We calculate the mean nearest-neighbour distance of 12 crystals that contain sulfur one by one with PET-MAD-S 1.6+D3(BJ) in UPET 0.3.1 until one lands within 0.0100 Å of 2.4392 Å. Each candidate's mean atomic mass is already known and appears below.

```
candidate     structure  mean atomic mass (u)
HfTiS4             P2/m                    59
ZrHfSe2S2            Cm                    82
Hg3SeS2            P3m1                   124
Ag3PS4            I-42m                    60
MgS              P6_3mc                    28
WMo3Se3S5            Cm                    72
Zn4Hg4Te5S3        P3m1                   112
TiSi4Sn3S16       I-4m2                    43
MgZnSeS            P3m1                    50
MgAg2GeTeS3          Cc                    67
Zn2Cd4Te3S3          C2                    88
HfCd2Cu4SnS8       Amm2                    65
```

For crystals that contain sulfur, earlier results link a higher mean atomic mass to a larger mean nearest-neighbour distance in most cases, and the search follows this trend.

Starting with ZrHfSe2S2, we obtain 2.5861 Å. Too high. The next choice is TiSi4Sn3S16, with a lower mean atomic mass of 43 u, and it returns 2.2529 Å. A straight line through the last two results puts the target at a mean atomic mass of about 65 u. The closest remaining candidate is HfCd2Cu4SnS8, at 65 u, and it gives 2.3359 Å. The value undershoots, so we select WMo3Se3S5, whose mean atomic mass of 72 u is higher. This gives 2.4324 Å. This crystal meets the target of 2.4392 Å, so the search ends after four runs.